Task: among 10 films with (10-10) faces, find one whose maximum atomic spin moment is 2.55 μB, within 0.08 μB. Candidates are computed one after another. We use r2SCAN in the unnamed plane-wave code. All structures had been relaxed with PBEsol before this step. Each candidate's density of states near the Fermi level was calculated before. The values are listed here.

| candidate | crystal structure | film | DOS within 0.2 eV of the Fermi level (states/eV per atom) |
|---|---|---|---|
| Mn5Pd3Pt2Ge5(10-10) | – | 10 Å, Pt at the surface | 0.325 |
| MnPdGe(10-10) | – | 10 Å, Pd at the surface | 0.320 |
| HfMnGe(10-10) | P-62m | 22.6 Å | 0.447 |
| HfFeGe(10-10) | P-62m | 11.2 Å | 0.572 |
| Cr2GaC(10-10) | P6_3/mmc | 4.9 Å | 0.694 |
| CdCoO2(10-10) | R-3m | 5.3 Å | 0.202 |
| FeNi(10-10) | R-3m | 5.7 Å | 0.886 |
| Co(10-10) | hcp | 12.8 Å | 0.793 |
| FeSn(10-10) | P6/mmm | 12.0 Å | 0.621 |
| Co2Rh(10-10) | P-3m1 | 8.9 Å | 0.914 |

For films with (10-10) faces, densities of states near the Fermi level and maximum atomic spin moments mostly move in opposite directions in earlier results. So a higher density of states near the Fermi level points to a smaller maximum atomic spin moment. The choice follows this rule.

The search begins with Cr2GaC(10-10). It gives 1.73 μB.

This is too low. So a crystal with a lower density of states near the Fermi level comes next. That is HfMnGe(10-10), with a density of states near the Fermi level of 0.447 states/eV per atom. It gives 3.36 μB.

A straight line through the last two results puts the target at a density of states near the Fermi level of about 0.570 states/eV per atom. Among those left, HfFeGe(10-10) comes nearest, at 0.572 states/eV per atom. It gives 2.65 μB.

Draw a straight line through the last two points. It meets the target near a density of states near the Fermi level of 0.590 states/eV per atom. FeSn(10-10) is closest, at 0.621 states/eV per atom, and yields 2.60 μB.

This crystal fits. The search is complete after four runs.